On the thickness of a film with (110) faces at which CuInS2 (I-42d) attains a set electron affinity

Sought: the thickness of a film with (110) faces at which the electron affinity of CuInS2 (I-42d) reaches 3.9 eV, within 0.1 eV. This is answered by calculations with PBEsol in GPAW. The crystal structures had been relaxed with a different method, PBE, before these calculations. Only the settings 3.9, 5.9, 7.9 and 9.9 Å can be used for runs.

A first run at 9.9 Å gives 4.4 eV. An extreme setting was used first and produced a result above the target. Only one side of the range is left to search. 7.9 Å gave 4.3 eV. The last step went the right way, but not far enough. Further on, 5.9 Å gives 4.2 eV. The direction was right, the step too short. The next run, at 3.9 Å, gives 3.9 eV. With 3.9 eV at 3.9 Å, the target of 3.9 eV is reached. Total: four runs.